The task was to find which of 13 films with (100) faces that contain antimony had a surface energy of 0.50 J/m², within 0.02 J/m². The surface energy was calculated with PBEsol in GPAW for one candidate at a time. The table below gives the mean nearest-neighbour distance for each candidate, taken from calculations made earlier.

\begin{tabular}{lrrr}
\hline
candidate & crystal structure & film & mean nearest-neighbour distance (Å) \\
\hline
Al2InSbAs2(100) & Imm2 & 10.5 Å & 2.514 \\
GaSb(100) & I-4m2 & 8.2 Å & 2.807 \\
AlIn4SbP4(100) & I-4 & 9.3 Å & 2.490 \\
SrCdSbF(100) & P4/nmm & 8.9 Å & 2.593 \\
VSbTe4(100) & Pmn2\_1 & 7.2 Å & 2.614 \\
Ga3SbAs2(100) & I-4m2 & 8.2 Å & 2.487 \\
GaIn4Sb5(100) & Imm2 & 6.8 Å & 2.750 \\
In3SbP2(100) & I-4m2 & 6.5 Å & 2.589 \\
CuSbS2(100) & Pmn2\_1 & 5.8 Å & 2.365 \\
Ga5SbAs4(100) & Imm2 & 8.1 Å & 2.469 \\
GaNi2Sb(100) & Pmn2\_1 & 3.7 Å & 2.392 \\
Mg2Cu2SnSb(100) & Pmn2\_1 & 4.3 Å & 2.579 \\
Al6SbAs2P3(100) & C2 & 12.0 Å & 2.399 \\
\hline
\end{tabular}

Among films with (100) faces that contain antimony, earlier results indicated that the surface energy was mostly lower where the mean nearest-neighbour distance was larger. The search was guided by this.

1. The first candidate was Mg2Cu2SnSb(100), whose surface energy came out at 0.90 J/m².
2. That was too high, so a crystal with a larger mean nearest-neighbour distance came next: GaSb(100), whose mean nearest-neighbour distance was 2.807 Å. It gave 0.51 J/m².

This crystal met the requirement, and no further candidates were checked.